## Locating a wanted bulk modulus among crystals that contain barium

This entry searches 13 crystals that contain barium for a bulk modulus of 163 GPa within 4 GPa, calculating one candidate at a time by r2SCAN in VASP 6.6.1.

I list the formation energy of each candidate as found in earlier calculations.

```
candidate         structure  formation energy (eV/atom)
BaRuO3     cubic perovskite                       −2.06
Ba2BiAsO6             Fm-3m                       −2.17
BaCaSn2O6             Fm-3m                       −2.42
Ba2TiNbO6             Fm-3m                       −3.33
BaCaZr2O6            P4/mmm                       −3.55
Ba5Se4S                Immm                       −2.39
BaNbO3     cubic perovskite                       −3.17
BaSiO3     cubic perovskite                       −2.77
BaNbPO2              P4/mmm                       −2.09
BaPbO3                 Imma                       −1.96
BaSrHf2O6            P4/mmm                       −3.74
BaSbPO2              P4/mmm                       −1.21
BaTaPO2              P4/mmm                       −2.16
```

In earlier results for crystals that contain barium, crystals with a higher formation energy mostly had a lower bulk modulus. I rely on this when picking the next candidate. A first calculation, for BaNbO3, gives a bulk modulus of 185 GPa. That is too high, so I turn to a crystal with a higher formation energy: BaSiO3, whose formation energy is −2.77 eV/atom. It gives 205 GPa. With BaSiO3 the value moved the wrong way, which shows that formation energy is not the only factor. I carry on. Since the result lies above the target, I choose a candidate with a higher formation energy. It is BaNbPO2 (−2.09 eV/atom), and the result is 133 GPa. The linear estimate through the last two points is a formation energy of −2.37 eV/atom. The nearest candidate still open is Ba5Se4S, with −2.39 eV/atom. The result is 40 GPa. This goes against the rule: Ba5Se4S lies further from the target than before. So formation energy alone does not settle the matter, and I continue. To bring the value up I take BaCaSn2O6, whose formation energy of −2.42 eV/atom is lower. It yields 165 GPa. So this is the crystal the search was meant to find.